**The minimum direct gap we want: a search through crystals of space group I-42m**

Among 12 crystals of space group I-42m, I look for one with a minimum direct gap of 2.8 eV, within 0.1 eV, calculating one candidate at a time with PBE in SIESTA 5.4.2.

We already have the formation energy for every candidate from earlier calculations. They are:

| candidate | formation energy (eV/atom) |
|---|---|
| Al4As3P | -0.535 |
| RbScTi2O6 | -2.966 |
| ZnAg2GeS4 | -0.339 |
| ZnAg2SiS4 | -0.458 |
| ZrAl2PbO6 | -2.594 |
| Zr3HfSe8 | -1.121 |
| LaScAl2O6 | -3.238 |
| BaZrAl2S6 | -1.315 |
| LaAl2BiO6 | -2.719 |
| SrCaTi2O6 | -3.270 |
| Rb3NbO8 | -1.492 |
| Zr3HfO8 | -3.485 |

Among crystals of space group I-42m, a higher formation energy mostly goes with a smaller minimum direct gap, according to earlier results. That guides which candidate I try.

I start with Zr3HfO8, which gives 4.1 eV. Too high, so I move to a higher formation energy. ZrAl2PbO6 has -2.594 eV/atom and comes out at 2.9 eV. It falls within the tolerance, so this crystal is the one, found after two runs.